At what pressure does the mean nearest-neighbour distance of RuMoN2 (R-3m) reach 2.151 Å, to within 0.001 Å? This question is addressed here by calculations with PET-OMat-S in UPET. The set of settings at which calculations were possible is limited to 0, 2, 4, 6 and 8 GPa.

A first run is made at 2 GPa, giving 2.149 Å.

At this stage the result is too low. It is known that pressure usually brings the atoms closer together, and the search therefore moves to 0 GPa. This setting gives 2.154 Å.

The search ends without a suitable setting. Although 2.151 Å lies between the results for 0 GPa and 2 GPa, which are adjacent among the available settings, both fall outside the tolerance. Of these, 2 GPa comes closest, giving 2.149 Å, and a straight line between the two results would reach the target near 1.2 GPa.